### The degree of spin polarisation near the Fermi level of crystals of space group P6_3/mmc compared with a target value

A crystal with a degree of spin polarisation near the Fermi level of 36 %, to within 3 %, is to be found among 9 crystals of space group P6_3/mmc. Each candidate is calculated in turn with r2SCAN in VASP 6.6.1. The crystal structures had been relaxed with PBE before these calculations. The following table gives the known mean atomic mass of each candidate.

```json
[
  {"candidate": "Mn3Sn", "mean atomic mass (u)": 71},
  {"candidate": "MnNiGe", "mean atomic mass (u)": 62},
  {"candidate": "VHI", "mean atomic mass (u)": 60},
  {"candidate": "MnPtGe", "mean atomic mass (u)": 108},
  {"candidate": "BaVS3", "mean atomic mass (u)": 57},
  {"candidate": "MnInPt", "mean atomic mass (u)": 122},
  {"candidate": "TiHI", "mean atomic mass (u)": 59},
  {"candidate": "InCoO3", "mean atomic mass (u)": 44},
  {"candidate": "Mn3Ga", "mean atomic mass (u)": 59}
]
```

Among crystals of space group P6_3/mmc, a higher mean atomic mass has mostly been found together with a lower degree of spin polarisation near the Fermi level in earlier results, and the selection was guided accordingly.

1. BaVS3 is calculated first. A degree of spin polarisation near the Fermi level of 91 % is obtained.
2. Since the value is too high, a candidate with a higher mean atomic mass is chosen. MnPtGe (108 u) gives 16 %.
3. With the result too low, Mn3Sn is taken next, as its mean atomic mass of 71 u is lower. It gives 37 %.

The target 36 % is thereby met, so this crystal was taken as the one looked for.